Among 16 crystals that contain zinc, one is wanted with a band gap of 1.87 eV, give or take 0.10 eV. The band gap comes from SCAN calculations in VASP, run for one candidate at a time. Before these calculations, all structures had been relaxed with PBEsol.

For every candidate, the mean atomic mass is known in advance. Here it is:

```json
[
  {"candidate": "Zn3N2O8", "structure": "P2_1/c", "mean atomic mass (u)": 27.09},
  {"candidate": "ZnGa2S4", "structure": "I-4", "mean atomic mass (u)": 47.58},
  {"candidate": "V2ZnCdO7", "structure": "C2", "mean atomic mass (u)": 35.61},
  {"candidate": "MgZn3O4", "structure": "Cm", "mean atomic mass (u)": 35.56},
  {"candidate": "ZnSnO3", "structure": "C2/m", "mean atomic mass (u)": 46.42},
  {"candidate": "Zn3Hg2SeS4", "structure": "Imm2", "mean atomic mass (u)": 80.45},
  {"candidate": "ZnCdTe2", "structure": "R3m", "mean atomic mass (u)": 108.25},
  {"candidate": "Rb2MgZnF6", "structure": "P4/mmm", "mean atomic mass (u)": 37.46},
  {"candidate": "MgZnAsCl", "structure": "P3m1", "mean atomic mass (u)": 50.01},
  {"candidate": "MgZnCdO3", "structure": "P1", "mean atomic mass (u)": 41.68},
  {"candidate": "La2ZnO4", "structure": "I4/mmm", "mean atomic mass (u)": 58.17},
  {"candidate": "TiZnPd2", "structure": "P4/mmm", "mean atomic mass (u)": 81.52},
  {"candidate": "ZnCr2O4", "structure": "spinel", "mean atomic mass (u)": 33.34},
  {"candidate": "Zn4Al5Au", "structure": "Cm", "mean atomic mass (u)": 59.34},
  {"candidate": "ZnAlPS", "structure": "R3m", "mean atomic mass (u)": 38.85},
  {"candidate": "MnZnCdS3", "structure": "Imm2", "mean atomic mass (u)": 54.82}
]
```

For crystals that contain zinc, earlier results point to a simple pattern: the mean atomic mass and the band gap tend to move in opposite directions. A higher mean atomic mass mostly means a smaller band gap, and the choice follows from that. The first candidate is V2ZnCdO7, and its band gap comes out as 2.65 eV. That is above the target. Next comes ZnSnO3, with a higher mean atomic mass of 46.42 u, and it gives 1.86 eV. This crystal is within the tolerance, and the search is complete.